Searching crystals of the CsCl type that contain palladium for a given elastic constant C11

This search looks for a crystal with an elastic constant C11 of 55.33 GPa, within 4.00 GPa, among 9 crystals of the CsCl type that contain palladium. The elastic constant C11 is calculated with PET-OMat-S in UPET, one candidate at a time.

For each candidate, the mean nearest-neighbour distance is already known from earlier calculations. The table shows these values.

<table>
<tr><th>candidate</th><th>mean nearest-neighbour distance (Å)</th></tr>
<tr><td>MnPd</td><td>2.703</td></tr>
<tr><td>FePd</td><td>2.638</td></tr>
<tr><td>HfPd</td><td>2.878</td></tr>
<tr><td>AlPd</td><td>2.664</td></tr>
<tr><td>PdSi</td><td>2.646</td></tr>
<tr><td>MgPd</td><td>2.759</td></tr>
<tr><td>CaPd</td><td>3.066</td></tr>
<tr><td>CuPd</td><td>2.606</td></tr>
<tr><td>BePd</td><td>2.448</td></tr>
</table>

The choice of candidates is guided by earlier results for crystals of the CsCl type that contain palladium. In these, the elastic constant C11 is mostly lower when the mean nearest-neighbour distance is larger.

Candidate one is MnPd. It yields 116.61 GPa. The result lies above the target. The search moves to a larger mean nearest-neighbour distance. The next candidate is HfPd, with 2.878 Å. It yields 155.56 GPa. For HfPd, the value went the wrong way. The mean nearest-neighbour distance alone does not determine the result. The search goes on. Since the value is too high, the next crystal needs a larger mean nearest-neighbour distance. CaPd has a mean nearest-neighbour distance of 3.066 Å. Its calculated value is 55.41 GPa. The sought crystal has been found. No further candidates are checked.